Among 14 crystals of space group Pm, one with a band gap of 2.36 eV within 0.10 eV is sought. Candidates are calculated one after the other with HSEsol using VASP. The calculations were performed on crystal structures that had first been relaxed with r2SCAN. Values of the mean atomic mass, available beforehand for every candidate, are collected in the table below.

| candidate | mean atomic mass (u) |
|---|---|
| Fe2Te3Se | 95.58 |
| AlIn5As5P | 83.89 |
| ScAl3B4N8 | 17.57 |
| La2Lu2N3F3 | 72.68 |
| Al8SbAs7 | 53.88 |
| NbV3O10 | 28.98 |
| Cd4SeS3 | 78.10 |
| Si11Ge5 | 42.01 |
| SiGe5N8 | 35.95 |
| TaNbSb2O10 | 48.38 |
| Al2AsP | 39.96 |
| Mn2Cu4SiGeS8 | 45.08 |
| HfWO5 | 63.19 |
| HfTiRu2N2 | 76.09 |

For crystals of space group Pm, previous results suggest that the mean atomic mass and the band gap tend to move in opposite directions: those with a higher mean atomic mass mostly have a smaller band gap. This serves as a guide in the present search.

The search begins with HfWO5, for which the calculation gives 1.57 eV.

To raise the result, a candidate with a lower mean atomic mass is selected, namely Mn2Cu4SiGeS8 (45.08 u). It yields 1.95 eV.

Drawing a straight line through the two most recent results, the target corresponds to a mean atomic mass of roughly 25.54 u. Among the candidates left, NbV3O10, with 28.98 u, lies closest, and its calculation gives 2.40 eV.

As this value is within the tolerance of the target, the search is concluded, and this crystal is the one sought.